### How the pressure controls the elastic constant C44 of Ta2C (CdI2 type)

The question is this. At which pressure does the elastic constant C44 of Ta2C (CdI2 type) reach 105.77 GPa, within 0.70 GPa? Calculations with PET-OMAD-S in UPET will answer it. Runs are possible at 0, 3, 6 and 9 GPa, and at no other setting.

The first setting is 0 GPa. It gives 91.03 GPa. The value from the first run is too low. That run used the outermost setting, so nothing lies further in that direction. We therefore turn to 3 GPa, and obtain 95.53 GPa.

On a linear estimate, the target lies at about 9.8 GPa. The nearest setting we can use is 9 GPa. There the value is 105.53 GPa. That value falls within the tolerance, and the search stops here.